A search was made among 11 films with (110) faces that contain chlorine for an electron affinity of 3.450 eV, within 0.060 eV, with each candidate calculated in turn using HSE06 in VASP. The calculations used structures that had previously been relaxed with PBEsol. The following table records the band gap of the candidates, taken from calculations made earlier.

```json
[
  {"candidate": "CsCl(110)", "crystal structure": "rock salt", "film": "14.6 Å", "band gap (eV)": 5.435},
  {"candidate": "Mg3ClF5(110)", "crystal structure": "–", "film": "10 Å, Cl at the surface", "band gap (eV)": 4.212},
  {"candidate": "Cs2Ga2Br3Cl3(110)", "crystal structure": "Fmm2", "film": "11.3 Å", "band gap (eV)": 1.635},
  {"candidate": "Cu5I2Cl3(110)", "crystal structure": "–", "film": "9 Å, I at the surface", "band gap (eV)": 2.015},
  {"candidate": "PbCl2(110)", "crystal structure": "fluorite", "film": "12.2 Å", "band gap (eV)": 4.265},
  {"candidate": "Cs2WCl4F2(110)", "crystal structure": "–", "film": "7 Å, F at the surface", "band gap (eV)": 0.834},
  {"candidate": "AgCl(110)", "crystal structure": "rock salt", "film": "15.4 Å", "band gap (eV)": 2.437},
  {"candidate": "Cs2WI2Cl4(110)", "crystal structure": "–", "film": "7 Å, I at the surface", "band gap (eV)": 0.318},
  {"candidate": "Cs2TiBr2Cl4(110)", "crystal structure": "Imm2", "film": "18.0 Å", "band gap (eV)": 2.931},
  {"candidate": "Cu5Cl3F2(110)", "crystal structure": "–", "film": "9 Å, F at the surface", "band gap (eV)": 2.100},
  {"candidate": "CuCl(110)", "crystal structure": "zinc blende", "film": "11.2 Å", "band gap (eV)": 3.121}
]
```

The choice of candidates was guided by earlier results for films with (110) faces that contain chlorine, in which the electron affinity was mostly smaller where the band gap was larger.

1. CsCl(110) was calculated first, and its electron affinity was found to be 1.019 eV.
2. As the value fell short of the target, the next candidate was Cs2Ga2Br3Cl3(110), whose band gap was smaller at 1.635 eV. The result was 4.405 eV.
3. A linear estimate based on the last two results gave a band gap of about 2.707 eV. The candidate Cs2TiBr2Cl4(110), with 2.931 eV, was closest and resulted in 3.965 eV.
4. A straight line through the last two results put the target at a band gap of about 4.448 eV. Of the candidates left, PbCl2(110) came nearest, at 4.265 eV, and it gave 2.979 eV.
5. By a linear estimate from the two latest results, the target corresponds to a band gap of about 3.628 eV. The closest remaining candidate, CuCl(110) at 3.121 eV, yielded 3.507 eV.

This result identified the crystal that had been sought, after five runs.